You want to know which of 8 crystals that contain oxygen comes to a minimum direct gap of 2.00 eV, give or take 0.04 eV. I work through them one at a time with revPBE+D3 in SIESTA.

The table below lists the formation energy of each candidate from earlier calculations.

\begin{tabular}{lrr}
\hline
candidate & structure & formation energy (eV/atom) \\
\hline
GeO2 & Pbcn & -1.4530 \\
GeO2 & rutile & -1.4704 \\
Al4GeO8 & C2/m & -2.7023 \\
In4GeO8 & C2/m & -1.5110 \\
Mg6ZnCdO8 & Cmmm & -2.3329 \\
Na2O & antifluorite & -1.3531 \\
AlInO3 & Cm & -2.1033 \\
Ga4GeO8 & C2/m & -1.8105 \\
\hline
\end{tabular}

Earlier results for crystals that contain oxygen show that those with a higher formation energy mostly have a smaller minimum direct gap, and I use that to guide the choice.

For GeO2 (Pbcn), the first candidate, the minimum direct gap comes out at 1.17 eV. Since the result lies below the target, I pick Ga4GeO8, whose formation energy is lower at -1.8105 eV/atom. It gives 2.01 eV. This lies within the tolerance, so the search ends with this crystal after two runs.